Among 11 films with (10-10) faces, a crystal with a surface energy of 0.488 J/m² (tolerance 0.100 J/m²) was sought. Each candidate was calculated in turn with PBE in GPAW. Values of mean nearest-neighbour distance for all candidates, taken from previous calculations, were as follows.

| candidate | crystal structure | film | mean nearest-neighbour distance (Å) |
|---|---|---|---|
| WAs(10-10) | wurtzite | 7.9 Å | 2.521 |
| Ta2V3Si(10-10) | P6_3/mmc | 12.8 Å | 2.555 |
| HgSe(10-10) | P3_221 | 4.9 Å | 2.658 |
| CoGe2(10-10) | CdI2 type | 7.9 Å | 2.318 |
| AlP(10-10) | wurtzite | 13.5 Å | 2.348 |
| Ta2C(10-10) | CdI2 type | 13.5 Å | 2.168 |
| TlSe(10-10) | P6_3/mmc | 9.0 Å | 2.937 |
| Al2In(10-10) | CdI2 type | 8.0 Å | 2.797 |
| GaInBiI(10-10) | P6_3mc | 8.8 Å | 2.953 |
| KAlMo2O8(10-10) | P-3m1 | 4.9 Å | 1.804 |
| GaAs(10-10) | wurtzite | 14.0 Å | 2.470 |

The candidates were ordered using a trend found in earlier results for films with (10-10) faces: those with a larger mean nearest-neighbour distance mostly had a lower surface energy.

The initial candidate, KAlMo2O8(10-10), yielded a surface energy of 1.920 J/m². To bring the value down, a larger mean nearest-neighbour distance was needed. Ta2C(10-10), at 2.168 Å, was calculated and returned 3.633 J/m². The result for Ta2C(10-10) moved away from the target, contrary to the rule of thumb, so the mean nearest-neighbour distance was not all that counted. The search continued. With the result too high, the search moved to a larger mean nearest-neighbour distance: GaInBiI(10-10) (2.953 Å), which gave 0.140 J/m². A straight line through the last two results put the target at a mean nearest-neighbour distance of about 2.875 Å. Of the remaining candidates, TlSe(10-10) came nearest (2.937 Å) and gave 0.121 J/m². With TlSe(10-10), the value moved away from the target even though the mean nearest-neighbour distance suggested otherwise. The search continued with this in mind. With the result too low, the search moved to a smaller mean nearest-neighbour distance: Al2In(10-10) (2.797 Å), which gave 0.478 J/m². This crystal fulfilled the target, 0.488 J/m², and the search ended after five runs.